This search asks which share of Si replaced by Ge gives SnSiO4 (P2) a formation energy of -1.486 eV/atom, to within 0.030 eV/atom. Each step is a SevenNet-0 calculation in SevenNet 0.13.0. Each candidate setting must come from this list: 0, 33.3, 66.7 and 100 %.

The search opens at 33.3 % with a result of -1.879 eV/atom. We are below the target but cannot yet tell which way to move, so the next run uses 0 % and returns -2.074 eV/atom. Wrong direction. We switch to the other side with 66.7 % and obtain -1.686 eV/atom. That step helped but fell short, and the next run goes further, to 100 %, yielding -1.497 eV/atom. That meets the target of -1.486 eV/atom within the tolerance, so no further runs are needed.